The question was which of these 9 crystals of space group Pc reaches a maximum atomic spin moment of 0.9 μB, give or take 0.1 μB. I worked through them one by one with PBEsol in VASP 6.6.1. I already had the mean nearest-neighbour distance of every candidate from previous calculations, listed below.

```
candidate	mean nearest-neighbour distance (Å)
ZrVSe4	2.523
TiNbO4	1.987
CoNiRhRu	2.480
ZrVO4	1.901
NbVO4	1.933
TiVO4	1.855
Fe3CoB4	1.951
ZrVS4	2.397
CoNi2PdPt	2.524
```

From what we already know about crystals of space group Pc, a larger maximum atomic spin moment usually comes with a larger mean nearest-neighbour distance. That guided the next pick. The first candidate was CoNiRhRu. Its maximum atomic spin moment is 1.7 μB. The result exceeded the target, and a candidate with a smaller mean nearest-neighbour distance was chosen, Fe3CoB4 at 1.951 Å. This gave 1.4 μB. Too high. Next I took TiVO4, whose mean nearest-neighbour distance is smaller (1.855 Å), and got 0.9 μB. So this one fits, and I did not need to look further.